### Adjustment of thickness of a film with (110) faces to set the net spin moment per atom of TiCo (CsCl type)

Calculations with vdW-DF in SIESTA were used to find the thickness of a film with (110) faces giving TiCo (CsCl type) a net spin moment per atom of 0.025 μB, within 0.006 μB. Before these calculations, the structures had been relaxed with PBE. Only the settings 4.2, 6.3, 8.4 and 10.5 Å were available for the runs.

The first run, at 10.5 Å, gave 0.119 μB. With the first run already at the end of the available settings and its result too high, only one side was left to search. The run at 6.3 Å followed and gave 0.021 μB. The result fell within the tolerance, and no further runs were needed.